For Ge (diamond), the task is to locate the thickness of a hydrogen-capped film with (110) faces that gives a minimum direct gap of 1.790 eV, with a tolerance of 0.040 eV. The runs are done with r2SCAN in the unnamed plane-wave code. Runs exist for 6.1, 10.2, 14.3 and 18.3 Å and for no other settings, so the question has to be answered on this grid.

A first calculation at 18.3 Å yields 1.036 eV. Since the first run, made at the end of the range, gave a value that was too low, every setting that could raise it lies on the same side. We take 14.3 Å next and find 1.185 eV.

We continue in the same direction to 10.2 Å, since the last step did not go far enough, and obtain 1.336 eV. The last step went the right way but not far enough, so the next run is at 6.1 Å, further on. It gives 1.776 eV. Since this lies within the tolerance, no further runs are needed. In total the search took four runs.